This section searches 13 crystals that contain cobalt for a Young's modulus of 193.2 GPa, with a tolerance of 2.0 GPa. The calculations use EAM in LAMMPS and proceed candidate by candidate.

Previous calculations supply the volume per atom for all candidates. They are listed below.

```
candidate         volume per atom (Å³)
CoAg (WC type)                   14.28
Fe2CoNi (Pmmm)                   11.37
CoCu2Ag (R-3m)                   13.37
Co7Cu (Cmm2)                     11.20
Co3Pd4 (C2/m)                    13.39
FeCoNiPd (Pmm2)                  12.27
Ti3Co4 (I4/mmm)                  13.71
Fe2CoPt (Pmm2)                   11.88
FeCo2Ni (I4/mmm)                 11.19
FeCoAuPd (Pmmm)                  13.66
Co3Ni4Cu (P4mm)                  11.10
FeCo6Pt (P4/mmm)                 11.50
Fe2CoNi (R3m)                    11.33
```

Among crystals that contain cobalt, a larger volume per atom has in earlier results mostly gone together with a lower Young's modulus. The search draws on this tendency. The search starts with Co3Pd4. The result is 150.4 GPa. Too low a result points to a crystal with a smaller volume per atom. The choice is FeCo6Pt, with 11.50 Å³. It yields 137.4 GPa. With FeCo6Pt, the search moves away from the target. The volume per atom clearly does not account for everything. We proceed nonetheless. Since the value is too low, the next candidate should have a smaller volume per atom. For Co3Ni4Cu (11.10 Å³), the result is 193.7 GPa. The tolerance is satisfied. The search ends with this crystal.